## Screening crystals of space group I4/mmm by longitudinal speed of sound

We calculate the longitudinal speed of sound of 8 crystals of space group I4/mmm one by one with r2SCAN+rVV10 in the unnamed plane-wave code until one reaches 4.84 km/s within 0.10 km/s.

For all candidates, the mean atomic mass is known in advance, as the following table shows.

| candidate | mean atomic mass (u) |
|---|---|
| Ca4Sb2O | 60 |
| SrO2 | 40 |
| CsAgO | 86 |
| BaO2 | 56 |
| Ca4Bi2O | 85 |
| Ca4P2O | 34 |
| Ca4As2O | 47 |
| CsAuO | 115 |

Earlier results for crystals of space group I4/mmm show that those with a higher mean atomic mass mostly have a lower longitudinal speed of sound. This guides the choice of candidates.

We begin with CsAgO, which gives 2.70 km/s. We continue with BaO2, whose mean atomic mass is lower at 56 u, because the last result is too low. This yields 4.89 km/s. This crystal meets the target of 4.84 km/s, and the search stops.